We are looking for a crystal among 11 crystals of three elements whose transverse speed of sound is 1.6 km/s, give or take 0.1 km/s. Each candidate is calculated separately with PBEsol in the unnamed code. Here are the mean nearest-neighbour distances of the candidates, all from earlier calculations.

```
candidate  structure  mean nearest-neighbour distance (Å)
Ti2AlRu      Heusler                                 2.68
Zn4BeSe5         I-4                                 2.33
NbAlC2          P3m1                                 2.06
Ni2Pt2W         C2/m                                 2.59
In2SbP          P3m1                                 2.62
Si2Ge3C         P3m1                                 2.19
Zn6Se5S         P3m1                                 2.41
MgSn2Bi2        R-3m                                 3.05
VNi4Mo          Pmmn                                 2.50
Ce3SnO8         C2/m                                 2.26
LaZnSi      P6_3/mmc                                 2.68
```

Within crystals of three elements, earlier results link the two properties. Crystals with a larger mean nearest-neighbour distance mostly have a lower transverse speed of sound, and we pick the next candidate with this in mind. Our first candidate, VNi4Mo, gives a transverse speed of sound of 3.4 km/s. Too high. We pick Ti2AlRu, whose mean nearest-neighbour distance is larger at 2.68 Å, and obtain 2.3 km/s. To bring the result down, we choose MgSn2Bi2, whose mean nearest-neighbour distance of 3.05 Å is larger. Its result is 1.6 km/s. This is the crystal we were looking for, so the search stops here.